Target surface energy: 1.7 J/m², within 0.1 J/m². Candidates: 10 films that contain nickel. Calculated one by one, MACE-MPA-0, MACE 0.3.16.

The table lists the mean nearest-neighbour distance for each candidate. These values come from earlier calculations.

```
candidate	crystal structure	film	mean nearest-neighbour distance (Å)
FeNi3(100)	I4/mmm	7.0 Å	2.4286
CoNiPt2Si2(11-20)	R3m	5.8 Å	2.2802
Al2NiAg(11-20)	R-3m	5.6 Å	2.4851
Ni3PdSiGe(010)	P2_1/m	5.6 Å	2.3493
La2AlGa3Ni2(100)	Cmmm	10.6 Å	2.6038
Al4NiCu2(11-20)	R3m	5.5 Å	2.5166
VCo2NiSi2(010)	P2_1/m	3.5 Å	2.2718
NiSb2(010)	Pnnm	12.8 Å	2.5377
Ni3Au2Sn2(001)	C2/m	5.0 Å	2.5757
MnAlNiSi(110)	F-43m	6.0 Å	2.4295
```

Among films that contain nickel, earlier results link a larger mean nearest-neighbour distance to a lower surface energy in most cases. The choice follows this.

Ni3Au2Sn2(001) first. Result: 0.8 J/m².

Too low a result points to a smaller mean nearest-neighbour distance, and MnAlNiSi(110), at 2.4295 Å, is calculated next, yielding 1.2 J/m².

Under target, so smaller mean nearest-neighbour distance next. Candidate Ni3PdSiGe(010), mean nearest-neighbour distance 2.3493 Å. Result: 1.7 J/m².

This is the crystal we were looking for. The search ends.